**Finding the biaxial strain in the (001) plane at which Al4Sb3P (Pmm2) reaches a target mean nearest-neighbour distance**

We sought the biaxial strain in the (001) plane at which the mean nearest-neighbour distance of Al4Sb3P (Pmm2) reaches 2.523 Å, within 0.001 Å, using MACE-MPA-0+D3(BJ) calculations in MACE 0.3.16. Only the settings -1, 0, +1 and +2 % are accessible in the present set of runs.

Starting from 0 %, we obtain 2.510 Å.

At this stage the result was too low. It is known that stretching a crystal usually moves its atoms apart, so +2 % was chosen next, giving 2.523 Å.

No further settings were tried, as this value falls within the tolerance. The search thus required two runs.